This search looks for the share of N replaced by O at which the lattice parameter a of TiN (rock salt) comes to 4.1934 Å, within 0.0007 Å, using GFN1-xTB in tblite. Only the settings 0, 3.7, 6.25 and 12.5 % are available for runs.

The first run, at 12.5 %, gives 4.2028 Å.

The first run uses a setting at the end of the available range and gives a value that is too high. Only settings on one side remain, so the next run uses 3.7 %, which gives 4.1935 Å. That is within the tolerance, which ends the search after two runs.